The task is to find which of 12 crystals of three elements has a formation energy of -1.28 eV/atom, within 0.10 eV/atom. For this, the formation energy of one candidate after another is calculated with PBEsol, using SIESTA 5.4.2.

Earlier calculations have provided the volume per atom of all candidates. They are collected in the following table.

| candidate | structure | volume per atom (Å³) |
|---|---|---|
| Zr3HfSi4 | Pmm2 | 17.614 |
| TiTaGe2 | Immm | 16.131 |
| Li4SO3 | P3m1 | 10.029 |
| Co3Ag3Sn2 | Pmm2 | 15.447 |
| Al6PN5 | Cm | 11.909 |
| AlGaO3 | R3c | 9.176 |
| VCrP2 | Imm2 | 12.476 |
| K4CdAs2 | R-3m | 36.768 |
| Si4GeC3 | Cm | 12.395 |
| YAlO3 | I4/mcm | 10.059 |
| ZrSi5C6 | P31m | 11.267 |
| LiCuPt | Imma | 14.647 |

The choice of candidates can be guided by earlier results for crystals of three elements. In those, the formation energy was mostly higher when the volume per atom was larger.

A value of -2.52 eV/atom is obtained for AlGaO3, the first candidate. This result is too low, so a crystal with a larger volume per atom is chosen next: Zr3HfSi4, whose volume per atom is 17.614 Å³. It gives -0.63 eV/atom. By a linear estimate through the last two points, a volume per atom of about 14.712 Å³ would be needed. Of the candidates not yet calculated, LiCuPt comes nearest, at 14.647 Å³, and its result is -0.25 eV/atom. The result for LiCuPt has moved away from the target, against the rule of thumb. So volume per atom is not all that counts, and the search is continued. A smaller volume per atom should bring the value down, so Li4SO3 is chosen, with 10.029 Å³. Its result is -1.33 eV/atom. Since the result is close enough to the target, -1.28 eV/atom, this crystal is taken as the answer.